Determination of the strain along [110] under uniaxial stress that yields a target volume per atom in PdRh (P4/mmm)

For PdRh (P4/mmm), the strain along [110] under uniaxial stress is sought that yields a volume per atom of 13.89 Å³, with a tolerance of 0.01 Å³. Answers are obtained from PBEsol calculations carried out with VASP. The available runs are restricted to settings of -3.6, -2.4, -1.2 and 0 %.

The search starts at 0 % and returns 14.00 Å³.
The value obtained so far is too high. Since stretching a crystal usually gives it more volume, the next run used −2.4 %, which gave 13.92 Å³.
From a linear estimate through the last two points, the target is expected near −3.3 %. We therefore run at −3.6 %, the closest available setting, and obtain 13.89 Å³.
This value lies within the tolerance, and the search therefore ends after three runs.